# Choosing the strain along [0001] under uniaxial stress for a wanted volume per atom of GaBP2 (P3m1)

Question: at which strain along [0001] under uniaxial stress does the volume per atom of GaBP2 (P3m1) reach 15.53 Å³, within 0.02 Å³? Calculations with PET-MAD-S 1.6 in UPET answer it. The only available settings are -2, -1, 0, +1 and +2 %.

A first run at +2 % yields 15.94 Å³. Because stretching a crystal usually gives it more volume, a value that is too high points to +1 % as the next setting. It gives 15.83 Å³.

Drawing a straight line through the last two results puts the target near -1.7 %. The closest available setting is -2 %, which gives 15.52 Å³. The target, 15.53 Å³, is reached within tolerance, so the search ends here after three runs.